Target density within a set of crystals that contain nickel

The aim is to find which of 9 crystals that contain nickel has a density of 10.4 g/cm³, to within 0.2 g/cm³. The density is calculated for one candidate at a time with PBEsol in VASP.

The table below lists the known mean atomic mass of each candidate.

<table>
<tr><th>candidate</th><th>structure</th><th>mean atomic mass (u)</th></tr>
<tr><td>Fe4Co6NiPt</td><td>Fmm2</td><td>69.23</td></tr>
<tr><td>Zn4Ni3Ag</td><td>Cmmm</td><td>68.18</td></tr>
<tr><td>MnNiGe</td><td>P6_3/mmc</td><td>62.09</td></tr>
<tr><td>MgTiNi2Bi2</td><td>R3m</td><td>101.25</td></tr>
<tr><td>Fe3Ni5Pt4</td><td>Pmmm</td><td>103.44</td></tr>
<tr><td>FeCoNi2</td><td>Heusler</td><td>58.04</td></tr>
<tr><td>Ta2CoNi</td><td>Pmmm</td><td>119.88</td></tr>
<tr><td>MnFe2Ni3</td><td>P4/mmm</td><td>57.12</td></tr>
<tr><td>Co4NiPd3</td><td>Amm2</td><td>76.71</td></tr>
</table>

Earlier results for crystals that contain nickel show that those with a higher mean atomic mass mostly have a higher density, and this guides the choice of candidates.

1. Fe3Ni5Pt4 is taken first, and its density is 13.9 g/cm³.
2. The result lies above the target. The next choice, Zn4Ni3Ag, has a lower mean atomic mass of 68.18 u and gives 9.1 g/cm³.
3. Drawing a straight line through the two latest results gives a mean atomic mass of about 77.73 u. Co4NiPd3, with 76.71 u, is the nearest of those remaining and gives 10.5 g/cm³.

This meets the target of 10.4 g/cm³ to within tolerance, and the search among the crystals ends.